The density of Pt3Rh (Cu3Au type) as a function of the biaxial strain in the (001) plane

This section asks which biaxial strain in the (001) plane gives Pt3Rh (Cu3Au type) a density of 19.21 g/cm³, within 0.03 g/cm³. Each run is a vdW-DF-cx calculation in VASP 6.6.1. The choice is restricted to the settings -1.2, 0, +1.2 and +2.4 %, since runs are possible at these values only.

A first calculation at 0 % yields 19.35 g/cm³. So far the value is too high. Since stretching a crystal usually lowers its density, the next run moves to the side that this points to, with +2.4 %, and gives 19.03 g/cm³. A linear estimate through the two most recent results points to about +1.1 %. At +1.2 %, the nearest setting available, we get 19.19 g/cm³. With the result inside the tolerance around the target of 19.21 g/cm³, the search is complete.